The aim was to find the biaxial strain in the (0001) plane at which the minimum optical phonon frequency of GeSeS (P3m1) reached 116.6 cm⁻¹, within 1.0 cm⁻¹. This was done with PBE+D3(BJ) calculations in VASP. Only the settings -2.4, -1.6, -0.8 and 0 % were available for the runs.

At 0 %, the first run gave 143.6 cm⁻¹.
At the outermost setting the value was too high. This left the settings on one side only, and of these -1.6 % was taken next. It gave 121.1 cm⁻¹.
Since the last step had not gone far enough, the search continued in the same direction to -2.4 %, which gave 117.3 cm⁻¹.
The search was therefore finished, having reached 116.6 cm⁻¹ within the tolerance.